Which biaxial strain in the (0001) plane yields a minimum direct gap of 2.767 eV (within 0.010 eV) for Y4Zr3HfO14 (R-3m)? We answer with PBEsol calculations in Quantum ESPRESSO 7.5. The set of possible settings consists of -3, -1.5, 0, +1.5 and +3 % and nothing in between.

The search begins at 0 %, which gives 2.841 eV.
The value is too high. A single run cannot show the direction, so a second run at +3 % follows and gives 2.879 eV.
That moves away from the target, so the next run is at -1.5 %, in the opposite direction, and yields 2.763 eV.
The result meets the target 2.767 eV within the tolerance, and we stop here after three runs.
Between the runs, an interpolation places the exact value of 2.767 eV near -1.42 %.